To find the biaxial strain in the (001) plane for which the band gap of V3In3N8 (Pm) is 0.999 eV (within 0.010 eV), I ran a series of LDA calculations in SIESTA 5.4.2. Prior to these calculations, the crystal structures were relaxed with PBE. Only 0, +1.2, +2.4 and +3.6 % can be used as settings.

At 0 %, the first calculation yields 1.236 eV.

First run: an extreme setting, and the value is too high. There is nothing further out in that direction, so the search moves the other way. +1.2 % gives 1.194 eV.

The change was in the right direction but too small. Going further, to +3.6 %, gives 1.004 eV.

This is within the tolerance of the target, so I stopped the search here.